Transverse strain of Zr5Al2C3 (R-3m) as a function of strain along [11-20] under uniaxial stress

The runs below seek the strain along [11-20] under uniaxial stress at which Zr5Al2C3 (R-3m) has a transverse strain of -0.7 %, within 0.1 %. All of them were carried out with PBEsol in the unnamed plane-wave code. Runs can be carried out at -3, -1.5, +1.5 and +3 % and at no other settings.

A first calculation at -3 % returns 0.6 %. The value so far was too high, and since a crystal that is stretched in one direction usually shrinks across it, the search moved to -1.5 %, which gave 0.3 %. A linear estimate from the last two runs places the target near +3.5 %, so the next run is made at the nearest available setting, +3 %. It yields -0.6 %. This is within the tolerance of the target, so the search ended here after three runs.